### Finding the biaxial strain in the (100) plane that gives GaAlN2 (Cm) its target volume per atom

This memo tracks a search: for GaAlN2 (Cm), what biaxial strain in the (100) plane brings the volume per atom to 11.15 Å³ within 0.02 Å³? Each run uses CHGNet 0.3.0 in the chgnet package. The settings available for runs are -3.6, -2.4, -1.2 and 0 %, and only those.

At -2.4 %, the first result is 10.84 Å³. So far the result is too low. We know that stretching a crystal usually gives it more volume, so that points to 0 % as the next setting. It gives 11.15 Å³. That is inside the tolerance, so the search stops here after two runs.